Which of 9 crystals of three elements has a minimum direct gap of 3.3 eV, within 0.1 eV? The minimum direct gap is calculated with PW91 in GPAW, one candidate at a time. All structures entered the calculations already relaxed, the relaxation having been done with PBE.

As a guide, the following table gives the mean atomic mass of each crystal, already known.

```
candidate        mean atomic mass (u)
Li6Br3N (I4/m)                   29.5
Sb4Te3S3 (C2/m)                  96.6
ScInSe3 (R-3c)                   79.3
Hf3TiO8 (Amm2)                   59.3
PbIBr (P4/nmm)                  138.0
NaNO3 (R-3c)                     17.0
HfTiO4 (Cmmm)                    48.4
SiGe5N8 (R-3m)                   35.9
Sc5In3N8 (Pmm2)                  42.6
```

In crystals of three elements, as earlier calculations show, a higher mean atomic mass mostly coincides with a smaller minimum direct gap. The search takes this tendency as its guide. The search starts with ScInSe3, which gives 1.1 eV. The last result lies below the target, which points to a crystal with a lower mean atomic mass. NaNO3, at 17.0 u, produces 3.3 eV. The result identifies this crystal as the one sought, which concludes the search.